You wanted to know at which pressure Al2InP3 (P3m1) has a change in volume per atom of -5.5 %, to within 0.4 %. I ran PBE in VASP at several settings to find out. For the setting itself, the options are limited to 2, 4, 6 and 8 GPa.

Starting at 4 GPa, the calculation gave -4.8 %. Since the value was too high and a single run gives no direction, I tried 2 GPa next and got -2.5 %. That went the wrong way, so I tried 6 GPa, on the other side. It gave -6.8 %. Neither of the adjacent settings 4 GPa and 6 GPa gets within the tolerance, although -5.5 % lies between what they give. The best of them is 4 GPa, with -4.8 %. By linear interpolation the target would be reached at about 4.7 GPa, which is not one of the available settings.